For Sr3Ru2O7 (I4/mmm), we look for the strain along [100] under uniaxial stress that brings the volume per atom to 13.338 Å³, within 0.020 Å³. The runs are done with PBE in Quantum ESPRESSO 7.5. Runs can only be done at -2, -1, 0, +1 and +2 %. Nothing in between is available.

We start at +2 % and obtain 13.585 Å³. So far the result is too high. It is known that stretching a crystal usually gives it more volume. This points to +1 % as the next setting, and it gives 13.506 Å³. From a linear estimate through the last two points, the target lies near -1.1 %. The closest available setting, -1 %, yields 13.342 Å³. That is close enough to the target of 13.338 Å³, so the search stops here after three runs.